The aim is a volume per atom of 11.54 Å³ (tolerance 0.03 Å³) for Si2N2O (Cmc2_1), to be reached by varying the biaxial strain in the (001) plane. Calculations use MACE-MPA-0 in MACE. No setting other than -3, -2, -1 and 0 % can be sampled.

Starting from 0 %, the calculation gives 12.20 Å³. The value obtained so far is too high. It is known that stretching a crystal usually gives it more volume, so the search moves to −1 % and obtains 11.99 Å³. The last two results, joined by a straight line, meet the target at roughly −3.1 %. At −3 %, the nearest setting, the calculation yields 11.54 Å³. This value falls inside the tolerance, which concludes the search.